### Searching films with (101) faces for a chosen ionisation energy

The target is an ionisation energy of 6.008 eV, within 0.100 eV, and the candidates are 13 films with (101) faces. Calculations with PBEsol in the unnamed plane-wave code are run for one of them at a time. The table below gives the band gap of the candidates, as found in earlier calculations.

```
candidate      crystal structure                    film  band gap (eV)
SrB2C2(101)               I4/mcm                   8.9 Å            0.3
ZnGa2S4(101)               I-42m                  13.9 Å            1.9
ScVO4(101)                I4_1/a                   4.4 Å            3.2
LiCuS(101)              P4_2/mmc                  12.7 Å            0.9
YVO4(101)                 I4_1/a                  13.7 Å            3.0
TeO2(101)               P4_12_12                  12.2 Å            2.6
HfGeO4(101)               I4_1/a                   4.4 Å            3.6
Ge3Se2O4(101)                  –  7 Å, Se at the surface            0.7
Si2Sn(101)              I4_1/amd         8.0 Å, H-capped            0.7
Sr3Al2O6(101)             I4/mmm                  11.0 Å            2.3
SrAlGaS4(101)             P4/nbm                   9.2 Å            2.4
Zr5S2O8(101)                   –  15 Å, S at the surface            2.1
ZrSiO4(101)               I4_1/a                  12.9 Å            3.6
```

Earlier results for films with (101) faces show that those with a larger band gap mostly have a higher ionisation energy, and this guides the choice.

First we calculate Ge3Se2O4(101) and obtain 5.285 eV.

The result falls short of the target. Next comes LiCuS(101), with a larger band gap of 0.9 eV, and it gives 3.559 eV.

Contrary to the rule of thumb, LiCuS(101) took us further from the target. The band gap alone does not decide the outcome, and we carry on. We are below the target, so we move to a larger band gap and take YVO4(101) (3.0 eV). The result is 5.968 eV.

With this crystal the target of 6.008 eV is met, and the search ends after three runs.